The aim was to find the pressure at which the volume per atom of ZrHfO4 (P-4m2) reached 10.65 Å³, within 0.04 Å³. This was determined by calculations with PBEsol in VASP. The calculations were restricted to 0, 4, 8, 12 and 16 GPa, and no other settings were available.

The initial setting was 0 GPa, for which 10.94 Å³ was obtained.

The current value was too high, and because pressure lowers the volume per atom, the search turned to the side this implied. At 8 GPa the result was 10.54 Å³.

A linear estimate from the last two runs placed the target near 5.8 GPa. The run was made at the closest available setting, 4 GPa, and gave 10.73 Å³.

Between the neighbouring settings 4 GPa and 8 GPa the value passed the target of 10.65 Å³, yet both results remained outside the tolerance. Setting 4 GPa gave the closest value, 10.73 Å³, and a straight line through the two results reached the target near 5.7 GPa.

The following table records every run in the sequence in which it was carried out.

| pressure (GPa) | volume per atom (Å³) |
|---|---|
| 0 | 10.94 |
| 8 | 10.54 |
| 4 | 10.73 |